Selecting from crystals that contain hafnium a crystal of given density

There are 12 crystals that contain hafnium to choose from, and the aim is a density of 8.70 g/cm³, within 0.10 g/cm³. Each candidate's density is computed separately at the SevenNet-0 level in SevenNet. The following table lists the known mean atomic mass of all candidates.

| candidate | structure | mean atomic mass (u) |
|---|---|---|
| ZrHf3O8 | Immm | 62.9 |
| HfTiCN | P4/mmm | 63.1 |
| Zr2Hf3O10 | R-3m | 58.5 |
| NaLaHfSnO6 | I-4 | 55.5 |
| HfSiGePbO8 | Imm2 | 51.2 |
| Hf3Ni2Si3 | Cmcm | 92.1 |
| HfSiO4 | C2/m | 45.1 |
| HfMoO4 | P2_1/c | 56.4 |
| Sr3Hf2TiO9 | P-3m1 | 54.1 |
| MgZrHf2 | Pmm2 | 118.1 |
| ZrHfTi2O8 | C222 | 41.1 |
| ZrHfO4 | P2_12_12 | 55.6 |

In earlier results for crystals that contain hafnium, the mean atomic masses and densities have mostly risen together, a higher mean atomic mass usually meaning a higher density. The selection follows this pattern.

First in line is ZrHfO4, with a calculated density of 7.27 g/cm³. The next candidate, HfTiCN, has a higher mean atomic mass, namely 63.1 u, since the last result was too low. Its value is 9.44 g/cm³. The two most recent results, taken as lying on a straight line, indicate a mean atomic mass of approximately 60.5 u. Zr2Hf3O10, with 58.5 u, is closest to this and yields 8.77 g/cm³. The result agrees with the target of 8.70 g/cm³ to within the tolerance, so this crystal is the one required.